In-plane stress of In3SbP2 (P3m1) and the biaxial strain in the (0001) plane required for a given value

The in-plane stress of In3SbP2 (P3m1) is to be brought to −2.5 GPa, within 0.2 GPa, by adjusting the biaxial strain in the (0001) plane. Each run is a PBEsol calculation in GPAW. Calculations are available at the following settings only: -2, -1, +1 and +2 %.

A first run at +1 % gives 1.1 GPa. Given that more stretching needs more tensile stress, a value that is too high points towards −2 %. The run at that setting gives −2.5 GPa. That result lies within the tolerance, and the search is complete.